**Screening crystals of space group P2/m for a target Young's modulus**

Which of these 13 crystals of space group P2/m has a Young's modulus of 177.71 GPa, within 10.00 GPa? The Young's modulus is calculated with PET-OMat-S in UPET, one candidate at a time. The volume per atom of every candidate is already known from earlier calculations:

| candidate | volume per atom (Å³) |
|---|---|
| ZrW2Mo | 17.2 |
| ZrHf2TiN4 | 11.4 |
| LaAlInAu3 | 21.5 |
| NbMo3N4 | 10.3 |
| CuAuPd | 15.2 |
| Pb6Te2SeS3 | 30.3 |
| TiTa3O8 | 11.7 |
| TaNb2C3 | 11.4 |
| TiTa2VB4 | 11.4 |
| TiTaRu2 | 15.9 |
| Ti3Al6Ni2W | 14.7 |
| CoNiW2Si8 | 14.4 |
| Pb3SeS2 | 28.1 |

The choice is guided by earlier results for crystals of space group P2/m, where the Young's modulus is mostly lower when the volume per atom is larger. The search begins with Ti3Al6Ni2W, at 152.93 GPa. Too low. We move to a smaller volume per atom and try CoNiW2Si8 (14.4 Å³), which gives 178.93 GPa. That fits, so the search stops with this crystal.